To find which of 9 crystals of three elements has an effective electron mass of 0.5 mₑ within 0.1 mₑ, I calculated the candidates one by one with PBE in VASP 6.6.1. The band gap of each candidate is known from earlier calculations and is listed below.

| candidate | structure | band gap (eV) |
|---|---|---|
| MgZnBr4 | Cmmm | 2.2 |
| MgSnO3 | Pnma | 2.0 |
| LuNbO4 | P2/c | 3.4 |
| Ba2I2O | Ibam | 3.1 |
| Si2CN4 | Aea2 | 4.4 |
| Mg4CdSe5 | R3m | 1.6 |
| SnSiO4 | C222_1 | 2.9 |
| AlIn3O6 | R32 | 1.6 |
| RbSb2S4 | P-1 | 1.4 |

Earlier results for crystals of three elements show that those with a larger band gap mostly have a larger effective electron mass. I used this to guide the choice of the next candidate.

1. The first candidate is AlIn3O6, whose effective electron mass comes out as 0.2 mₑ.
2. Because this is too low, I picked MgSnO3 next, with a larger band gap (2.0 eV). The calculation yields 0.3 mₑ.
3. The last two results, joined by a straight line, point to a band gap of about 2.8 eV. Among those left, SnSiO4 is closest, at 2.9 eV. It yields 0.6 mₑ.

With this result, the crystal meets the target value 0.5 mₑ, and no further candidates were needed.